Calculations with MACE-MPA-0 in MACE were used to locate the biaxial strain in the (110) plane at which the in-plane stress of AlPd (CsCl type) came to -1.1 GPa, within 0.2 GPa. Only the settings -1, -0.5, +0.5 and +1 % were available for the calculations.

At +0.5 %, the initial run resulted in 1.1 GPa. The next step followed from the fact that more stretching needs more tensile stress. Given that the value so far was too high, -1 % was evaluated and produced -2.5 GPa. Drawing a straight line through the last two points gave an estimate of about -0.42 %. The nearest available setting was -0.5 %, which gave -1.2 GPa. With this value within the tolerance, the search ended.